The aim is to find the pressure that brings the mean nearest-neighbour distance of Si3Ge2SnC2 (Amm2) to 2.0524 Å, to within 0.0010 Å. Calculations use PBEsol in VASP. The available settings are 0, 1.5, 3 and 6 GPa, and runs are limited to these.

First, at 0 GPa: 2.0680 Å. So far the result is too high. Given that pressure usually brings the atoms closer together, 3 GPa is the natural next step, and it gives 2.0522 Å. This lies within the tolerance of the target, so the search ends after two runs.